**Choosing from crystals of three elements on the basis of maximum zone-centre phonon frequency without LO shift**

This entry seeks a crystal with a maximum zone-centre phonon frequency without LO shift of 911 cm⁻¹, within 30 cm⁻¹, among 13 crystals of three elements. Each candidate is calculated in turn with PET-MAD-S 1.6, using UPET 0.3.1.

The following table gives the known mean atomic mass of every candidate.

| candidate | structure | mean atomic mass (u) |
|---|---|---|
| ZrHfN2 | P6_3/mmc | 74 |
| KTlCl2 | P-3m1 | 79 |
| ZrSi2C3 | P3m1 | 31 |
| AlInCu | Fmmm | 68 |
| LiInTe2 | I4/mcm | 94 |
| WPbO5 | Pc | 67 |
| Lu2InN3 | P-3m1 | 84 |
| SrZnF4 | P4/mmm | 38 |
| ScIn5N6 | P3m1 | 59 |
| AlTlAs2 | P4/mmm | 95 |
| BaAl4Si3 | P4/mmm | 41 |
| Ta2MoO8 | Cmm2 | 53 |
| ZrSi4C5 | I-4 | 26 |

In earlier results for crystals of three elements, those with a higher mean atomic mass have mostly shown a lower maximum zone-centre phonon frequency without LO shift. The search makes use of this.

The first calculation, for KTlCl2, yields 151 cm⁻¹. The value lies below the target, so ZrSi2C3, whose mean atomic mass of 31 u is lower, is calculated next, giving 882 cm⁻¹. That result is within the tolerance, and this crystal is therefore the one sought.